Looking for the share of Hf replaced by Sn that puts the lattice parameter c of Hf2CN (R-3m) at 17.6650 Å to within 0.0900 Å, using PET-OMat-S calculations in UPET 0.3.1. The available settings are limited to 0, 7.14, 12.5 and 25 %, and the answer must be sought among these.

Starting point 12.5 %, result 15.9984 Å. Too low so far. To see which direction helps, a second run at 0 %: 15.9079 Å. That went the wrong direction. Next is 25 % on the other side, which gives 17.6914 Å. This falls within the tolerance of the target, and the search ends after three runs. For the record, interpolation between runs puts exactly 17.6650 Å at about 24.81 %.